**Finding the biaxial strain in the (0001) plane that brings WMoS4 (P-3m1) to a chosen volume per atom**

We look for the biaxial strain in the (0001) plane that brings the volume per atom of WMoS4 (P-3m1) to 16.34 Å³, within 0.04 Å³, using LDA calculations in SIESTA. Only the settings -3, -2, -1 and 0 % are available for calculation.

A first calculation at 0 % yields 16.85 Å³. The current value is too high. It is known that stretching a crystal usually gives it more volume, so the search shifts to −1 % and finds 16.58 Å³. Drawing a straight line through the two latest points puts the target near −1.9 %. At −2 %, the nearest setting we can use, the value is 16.33 Å³. The value falls inside the tolerance around the target, which ends the search after three runs.